Finding the pressure that gives CuAuHg2Si2 (F222) the wanted lattice parameter b

Calculations with SevenNet-l3i5 in SevenNet 0.13.0 were used to determine the pressure for which CuAuHg2Si2 (F222) reaches a lattice parameter b of 8.26 Å, within 0.03 Å. Calculations are available only at 0, 5, 10 and 15 GPa, so the answer is limited to these settings.

Starting at 0 GPa, we obtain 8.36 Å. It is known that pressure usually shortens the lattice parameters. As the value so far is too high, the search turned to 10 GPa, where the result was 8.07 Å. The last two runs, joined by a straight line, suggest roughly 3.4 GPa, and the nearest setting we could use, 5 GPa, yields 8.19 Å. Between the neighbouring settings 0 GPa and 5 GPa the result crosses the target of 8.26 Å, but neither lies within the tolerance, so no available setting fits. Of the two, 5 GPa comes closest with 8.19 Å, and a linear estimate puts the target at about 2.9 GPa.